Target mean nearest-neighbour distance for HfRh3 (Cu3Au type): search over pressure

At which pressure does the mean nearest-neighbour distance of HfRh3 (Cu3Au type) come to 2.727 Å, within 0.003 Å? Calculations with PBEsol in GPAW are used to answer this. Runs can be performed at 0, 5, 10, 15 and 20 GPa, and at no other setting.

A first calculation at 0 GPa gives 2.760 Å. It is known that pressure usually brings the atoms closer together. As the value was too high, the search moved to 5 GPa, and the result was 2.742 Å.

From a straight line through the two latest runs, the target lies at about 9.2 GPa. The nearest setting available is 10 GPa. It gives 2.726 Å. This is within the tolerance, and the search was stopped after three runs.